## Matching a required shear modulus across crystals that contain fluorine

Which of the 11 crystals that contain fluorine has a shear modulus of 29.48 GPa, within 1.00 GPa? To answer this, candidates were calculated one after another with PBEsol in VASP. The volume per atom of each candidate, as obtained in earlier calculations, appears in the table below.

<table>
<tr><th>candidate</th><th>structure</th><th>volume per atom (Å³)</th></tr>
<tr><td>NaScF4</td><td>R-3m</td><td>12.109</td></tr>
<tr><td>SrIF</td><td>P4/nmm</td><td>26.133</td></tr>
<tr><td>Rb2GeF6</td><td>P-3m1</td><td>15.659</td></tr>
<tr><td>BaSr3F8</td><td>Pm-3m</td><td>16.779</td></tr>
<tr><td>RbSrCO3F</td><td>P-6m2</td><td>16.437</td></tr>
<tr><td>BaSrNF</td><td>R3m</td><td>20.587</td></tr>
<tr><td>Rb4BrF3</td><td>Pm-3m</td><td>28.480</td></tr>
<tr><td>SnNF</td><td>half-Heusler</td><td>11.906</td></tr>
<tr><td>CdCoF4</td><td>Cmmm</td><td>13.303</td></tr>
<tr><td>NaLi3F4</td><td>Pm-3m</td><td>9.401</td></tr>
<tr><td>RbCuF3</td><td>cubic perovskite</td><td>13.364</td></tr>
</table>

For crystals that contain fluorine, previous calculations indicate that those with a larger volume per atom mostly have a lower shear modulus, and the next candidate was chosen on this basis.

The initial candidate was SrIF, whose shear modulus came out at 14.29 GPa.

The result lies below the target. The next candidate, BaSrNF, has a smaller volume per atom (20.587 Å³) and gave 23.60 GPa.

Linear estimation from the two most recent results points to a volume per atom of about 17.084 Å³. Among the remaining crystals, BaSr3F8, with 16.779 Å³, is closest and gave 31.76 GPa.

The search was therefore concluded without a match. The results, taken together with the guiding rule, place the volume per atom of the sought crystal between 16.779 Å³ and 20.587 Å³, whereas no remaining candidate lies in that interval. Of the crystals examined, BaSr3F8 came nearest, with 31.76 GPa.